The aim is to locate the thickness of a film with (010) faces for which AlGa2InP4 (Cm) has an ionisation energy of 5.800 eV, accurate to 0.020 eV, and VASP 6.6.1 calculations at the PBEsol level serve this purpose. It should be kept in mind that the available settings are limited to 3.9, 5.9, 7.8 and 9.8 Å.

At 5.9 Å, the initial calculation yields 5.632 eV. Being too low, the value calls for a second run to find the direction, and at 3.9 Å this yields 5.792 eV. The result is therefore close enough to the target, and the search concluded after two runs.